The task is to find the share of Al replaced by In at which AlP (zinc blende) has a longitudinal speed of sound of 5.40 km/s, to within 0.20 km/s. The calculations use r2SCAN in VASP. The available settings are 0, 25, 50, 75 and 100 %, and no others can be used for a run.

The first run, at 25 %, gives 6.94 km/s. We are above the target and need a second point to find the direction. At 0 % the result is 8.27 km/s.

Drawing a straight line through the last two points, we expect the target at about 54 %. At 50 %, the nearest setting we can use, the result is 6.07 km/s. A linear estimate from the last two runs puts the target near 65 %. We run at 75 %, the closest available setting, and get 5.42 km/s. With this, we are within the tolerance of the target, and no further runs are needed.